## Biaxial strain in the (010) plane needed for a chosen density in Ba2ScNbO6 (Pmm2)

Goal: find the biaxial strain in the (010) plane that gives Ba2ScNbO6 (Pmm2) a density of 5.699 g/cm³, to within 0.010 g/cm³. Each run is a CHGNet 0.3.0 calculation in the chgnet package. Calculations exist for -1.2, 0, +1.2 and +2.4 % and for no other settings.

The first run, at 0 %, gives 5.779 g/cm³.
The value so far is too high. Since stretching a crystal usually lowers its density, the next setting is +2.4 %. It gives 5.612 g/cm³.
A linear estimate from the last two runs points to about +1.1 %. We run the nearest setting, +1.2 %, and get 5.693 g/cm³.
The result meets the tolerance. We stop here.